It was to be determined at which pressure the lattice parameter b of Al5Cu (Pmmn) comes to 13.73 Å within 0.01 Å. Calculations were performed with VASP 6.6.1 at the PBEsol level. The accessible settings are restricted to 0, 1.5, 3 and 4.5 GPa, and no runs are possible at any other value.

The first run, at 0 GPa, gave 13.91 Å.

A value that is too high has been obtained up to this point. Since pressure usually shortens the lattice parameters, the setting 1.5 GPa is selected next, and the result is 13.81 Å.

A straight line through the last two runs reaches the target at about 2.7 GPa. The nearest available setting, 3 GPa, was used next and gave 13.73 Å.

The target of 13.73 Å is thus met within the tolerance, and the search is ended after three runs.